Choosing the share of Ta replaced by W that gives Ta (bcc) a wanted transverse speed of sound

We look for the share of Ta replaced by W at which Ta (bcc) has a transverse speed of sound of 2.587 km/s. A deviation of up to 0.050 km/s is accepted. The calculations use PET-MAD-S 1.6 in UPET 0.3.1. The only settings that can be computed are 0, 25, 50, 75 and 100 %.

The search starts at 25 %. The result is 1.571 km/s. The result is below the target. A single run gives no direction. So a second run follows at 75 %, and it gives 2.406 km/s.

The direction was right, but the step was too short. We go further, to 100 %. This gives 2.562 km/s. This is within the tolerance of the target. The search stops here.